Among 11 films that contain nickel, we look for a maximum atomic spin moment of 1.57 μB, within 0.08 μB. The maximum atomic spin moment of each candidate is calculated in turn, with vdW-DF in SIESTA. The crystal structures were relaxed beforehand with a different method, PBEsol.

From earlier calculations we already know the density of states near the Fermi level of every candidate. These values are collected in the following table.

| candidate | crystal structure | film | DOS within 0.2 eV of the Fermi level (states/eV per atom) |
|---|---|---|---|
| MnNi3(311) | Cu3Au type | 5.3 Å | 1.25 |
| CoNiB(110) | Fmmm | 7.1 Å | 0.98 |
| Al2FeNi3(110) | – | 12 Å, Fe at the surface | 0.65 |
| AlFeNi2(110) | – | 8 Å, Fe at the surface | 0.89 |
| Fe3Ni(111) | Cu3Au type | 4.0 Å | 1.12 |
| FeNi(110) | P4/mmm | 10.5 Å | 0.88 |
| Fe3Co2Ni(110) | P4/mmm | 8.0 Å | 0.70 |
| Ni2Pd(001) | C2/c | 4.2 Å | 1.82 |
| CoNi6(100) | C2/m | 14.9 Å | 1.37 |
| CoNi2(0001) | CdI2 type | 6.0 Å | 1.38 |
| CoNiRu(010) | P2_1/m | 6.4 Å | 1.54 |

Among films that contain nickel, a higher density of states near the Fermi level has mostly gone with a smaller maximum atomic spin moment in earlier results. This tells us where to look first.

Our first calculation is for Ni2Pd(001), with a result of 0.78 μB. The result is below the target, so the next candidate should have a lower density of states near the Fermi level. We take CoNiRu(010), whose density of states near the Fermi level is 1.54 states/eV per atom, and get 1.61 μB. This crystal meets the target of 1.57 μB within the tolerance, so it is the one we were looking for. The search took two runs.